A series of LDA calculations in Quantum ESPRESSO was undertaken to establish the pressure at which the minimum direct gap of AlB3N4 (Amm2) lies within 0.005 eV of 2.569 eV. All calculations start from structures that had previously been relaxed with rVV10. Calculations can be carried out only at the following settings: 0, 0.5, 1, 1.5 and 2 GPa.

The initial run was made at 0 GPa and produced 2.597 eV.

The first run used the setting at one end of the range, and its value came out too high. That leaves only the settings on one side, so 0.5 GPa is tried next. It gives 2.569 eV. The tolerance is met, and the search is accordingly closed.